The question here is at which share of Si replaced by Hf the density of Si3Ge3N8 (C2) reaches 7.6 g/cm³, within 0.2 g/cm³. I answered it with LDA calculations in Quantum ESPRESSO 7.5. I should say that runs are possible at 0, 33.3, 66.7 and 100 % and at nothing in between.

The first setting tried was 100 %, and it gave 8.5 g/cm³. The first run was at one end of the available settings, and its result came out too high. That leaves only the settings on one side, so the next run used 66.7 %, which gives 7.7 g/cm³. This result is close enough to 7.6 g/cm³, so no further runs are needed. The search took two runs in total.